# Tuning the maximum atomic spin moment of LaNi5 (P6/mmm) by share of Ni replaced by Pd

The question addressed here is what share of Ni replaced by Pd gives LaNi5 (P6/mmm) a maximum atomic spin moment of 0.453 μB, allowing a deviation of 0.020 μB. It is answered by calculations with SCAN in VASP. The crystal structures used here had previously been relaxed with r2SCAN. Calculations are available only at 0, 20, 60 and 80 %.

The value obtained at 80 %, the starting point, is 0.860 μB. The value from the first run, taken at an end of the range, was too high. Since the search cannot go further in that direction, it proceeds to 20 %, where the value is 0.544 μB. Fitting a straight line to the two most recent points suggests about 3 %. The closest setting that can be used is 0 %, where the result is 0.453 μB. This result is close enough to the target, within the stated tolerance, and the search ends at this point.